For Al5In2Sb4AsP2 (Cm), the uniaxial stress depends on the strain along [100] under uniaxial stress. Using MACE-MPA-0 in MACE 0.3.16, we search for the strain along [100] under uniaxial stress that gives −0.28 GPa, within 0.05 GPa. Consider only -1, -0.5, +0.5 and +1 %, since runs at any other setting are not possible here.

The first run, at +0.5 %, gives 0.25 GPa. With the value too high, the next setting is chosen on the side indicated by the fact that more stretching needs more tensile stress. This is −0.5 %, and the result is −0.25 GPa. The tolerance is satisfied, and the search is complete.